Selecting from crystals of space group Cmc2_1 by minimum direct gap

Sought is the one among 10 crystals of space group Cmc2_1 whose minimum direct gap equals 1.31 eV within 0.08 eV. Each candidate is calculated in turn with r2SCAN using VASP. The table below lists the mean nearest-neighbour distance of each candidate, taken from earlier calculations.

```json
[
  {"candidate": "AlB2N3", "mean nearest-neighbour distance (Å)": 1.61},
  {"candidate": "Cs2Se3", "mean nearest-neighbour distance (Å)": 2.87},
  {"candidate": "BaSrCdP2", "mean nearest-neighbour distance (Å)": 2.85},
  {"candidate": "Cd3SeS2", "mean nearest-neighbour distance (Å)": 2.57},
  {"candidate": "Na2S3", "mean nearest-neighbour distance (Å)": 2.41},
  {"candidate": "Ga4CO4", "mean nearest-neighbour distance (Å)": 1.88},
  {"candidate": "Cd3Se2S", "mean nearest-neighbour distance (Å)": 2.60},
  {"candidate": "Mg2ZnSe2S", "mean nearest-neighbour distance (Å)": 2.42},
  {"candidate": "MgZnCdO3", "mean nearest-neighbour distance (Å)": 2.01},
  {"candidate": "Al3As2P", "mean nearest-neighbour distance (Å)": 2.40}
]
```

Guiding the choice is a trend seen in earlier results for crystals of space group Cmc2_1: a larger mean nearest-neighbour distance mostly goes with a smaller minimum direct gap. Starting with Ga4CO4, the calculation gives 3.20 eV. Too high. Moving to a larger mean nearest-neighbour distance, the next choice is Mg2ZnSe2S (2.42 Å), which yields 3.14 eV. The next candidate, Cs2Se3, has a larger mean nearest-neighbour distance (2.87 Å), as the last result was too high. It gives 1.13 eV. Next is BaSrCdP2, with a mean nearest-neighbour distance of 2.85 Å, closest among the remaining candidates to the estimate of 2.83 Å from a straight line through the last two results. It gives 1.26 eV. This is the crystal that was looked for, and the search ends here.